Which strain along [001] under uniaxial stress gives GaIn (Aem2) the mean nearest-neighbour distance we want?

For GaIn (Aem2), which strain along [001] under uniaxial stress gives a mean nearest-neighbour distance of 2.6644 Å, within 0.0010 Å? I find out by running LDA calculations in CP2K. Keep in mind that the calculations cover just -1.2, 0, +1.2 and +2.4 %. Values in between were not computed.

I start at 0 % and get 2.6458 Å. With the value too low, I look at what we know: stretching a crystal usually moves its atoms apart. This points me to +1.2 %, and that run gives 2.6543 Å. A straight line through the last two runs reaches the target at about +2.6 %. The nearest setting available is +2.4 %, and it gives 2.6644 Å. That is within the tolerance, which ends the search.